Mean nearest-neighbour distance of crystals that contain barium: screening for a target value

Which of 11 crystals that contain barium has a mean nearest-neighbour distance of 2.72 Å, within 0.03 Å? The mean nearest-neighbour distance is calculated with PBEsol in GPAW, one candidate at a time. Already available for all candidates is the mean atomic mass:

```
candidate,structure,mean atomic mass (u)
Ba3CdF8,Pm,56.37
Ba2NbPbO6,P4/mmm,67.08
BaCaZr2O6,Cmmm,45.59
BaSrRu2O6,P4/mmm,52.31
Ba3Pb3P4S16,C2/m,64.25
BaZrPb2Se7,Imma,108.70
BaNb2PbO6,P4/mmm,62.63
BaHfSO2,P4/mmm,75.98
Ba2MnTeO6,Fm-3m,55.32
BaIn2AgRh,I4mm,115.55
BaSnSO2,P4/mmm,64.02
```

For crystals that contain barium, a higher mean atomic mass has mostly been found together with a larger mean nearest-neighbour distance in earlier results. The next candidate was selected on this basis. The first candidate is BaIn2AgRh. Its mean nearest-neighbour distance comes out as 2.84 Å. The value exceeds the target. A lower mean atomic mass is chosen, that of BaZrPb2Se7 (108.70 u), giving 2.82 Å. The target corresponds, by a straight line through the two latest results, to a mean atomic mass of about 74.45 u. BaHfSO2 is closest at 75.98 u. It gives 2.36 Å. Search closed without a match. From the results so far and the rule used to guide the search, the wanted crystal is expected to have a mean atomic mass between 75.98 u and 108.70 u, but none of the untried candidates falls in that range. The closest result was obtained for BaZrPb2Se7, at 2.82 Å. Runs made: three runs.